I search for the biaxial strain in the (0001) plane at which the volume per atom of ZnO (wurtzite) comes to 11.77 Å³, accepting a deviation of 0.01 Å³. Each run is a PBEsol calculation in SIESTA 5.4.2. Only the following settings can be computed: -1.5, -0.75, 0, +0.75 and +1.5 %.

My first calculation is at 0 %, and the result is 11.70 Å³. With the value too low, I use the fact that stretching a crystal usually gives it more volume and pick +1.5 % next. This gives 11.85 Å³. A linear estimate from the last two runs puts the target at about +0.70 %. I use the nearest setting, +0.75 %, and obtain 11.78 Å³. I am now within the tolerance of the target and stop after three runs.